## GaInSbP (Pmm2): biaxial strain in the (001) plane needed for a given maximum zone-centre phonon frequency without LO shift

For GaInSbP (Pmm2), the question is which biaxial strain in the (001) plane gives a maximum zone-centre phonon frequency without LO shift of 305.0 cm⁻¹ within 0.6 cm⁻¹. Each run is a PBEsol calculation in VASP 6.6.1. Calculations are available only at -1, 0, +1 and +2 %.

Starting at 0 %, the run gives 299.7 cm⁻¹. Since the result falls short of the target and a single run cannot show the direction, +1 % is tried next. The result is 296.2 cm⁻¹. The last two results, joined by a straight line, point to about -1.5 %. At -1 %, the nearest setting, the result is 305.1 cm⁻¹. With 305.1 cm⁻¹ at -1 %, the result is within tolerance, and the search ends after three runs.